There are 8 films with (100) faces that contain hydrogen. We need one with an electron affinity of 1.248 eV within 0.100 eV. Each candidate is run separately with PBE in GPAW.

The table lists the band gap for each candidate, from earlier calculations.

| candidate | crystal structure | film | band gap (eV) |
|---|---|---|---|
| Na3HF2(100) | C2/m | 10.0 Å | 3.5 |
| AlCuH4(100) | Cmmm | 5.9 Å | 0.6 |
| Mg2HF3(100) | – | 9 Å, H at the surface | 4.4 |
| SrCaH4(100) | Pmn2_1 | 7.5 Å | 3.1 |
| Mg2Zn2HF7(100) | – | 13 Å, H at the surface | 2.3 |
| InHO2(100) | Pmn2_1 | 11.7 Å | 1.5 |
| CaMgH4(100) | P2_1/m | 17.3 Å | 2.5 |
| BaHCl(100) | P4/nmm | 4.4 Å | 4.0 |

Earlier results on films with (100) faces that contain hydrogen are used here. In that group, the electron affinity is mostly smaller where the band gap is larger.

First candidate: Na3HF2(100). Its electron affinity is 0.960 eV. The value falls short. A crystal with a smaller band gap should help. CaMgH4(100), at 2.5 eV, gives 3.322 eV. By a straight line through the last two results, the target lies near 3.4 eV in band gap. SrCaH4(100) is closest at 3.1 eV. It gives 1.217 eV. The target was 1.248 eV. This crystal meets it, so the search stops.